Calculations with PBEsol, performed in VASP 6.6.1 for one candidate at a time, are used to find which of 10 sheets that contain sulfur has a minimum direct gap of 1.03 eV to within 0.04 eV. Earlier calculations provide the mean nearest-neighbour distance for every candidate, as given in the following table.

```
candidate    mean nearest-neighbour distance (Å)
BiSb3S6                                   2.6519
CaAl2S4                                   2.2924
BeAl2S4                                   2.2344
ScSnSbS4                                  2.6619
In2Ge2S5                                  2.5933
MgAl2S4                                   2.2629
Ga3In3Se4S2                               2.4597
GeSb2Te2S2                                2.7921
CdBiS2Cl                                  2.5024
Zr3Se4S2                                  2.6021
```

For sheets that contain sulfur, earlier results indicate that the minimum direct gap is mostly smaller where the mean nearest-neighbour distance is larger. This trend is used to choose the next candidate.

The search begins with Zr3Se4S2, which gives 1.17 eV.

The value is above the target. A larger mean nearest-neighbour distance is therefore sought, and BiSb3S6 (2.6519 Å) is calculated next, giving 1.03 eV.

This result matches the target within the tolerance, so the crystal is the one being looked for. The search required two runs.